The question addressed here is what pressure gives RbI (rock salt) an effective hole mass of 0.810 mₑ, to within 0.020 mₑ. Each step is a calculation with PBEsol, carried out in Quantum ESPRESSO. The available settings are limited to 0, 1.5, 3 and 4.5 GPa.

Run 1 is at 0 GPa and gives 1.054 mₑ.

The first run used a setting at one end of the available range, and its value was too high. Only settings on one side therefore remain, and the next is 3 GPa, which gives 0.804 mₑ.

The value is accepted, being within the tolerance, and the search ends.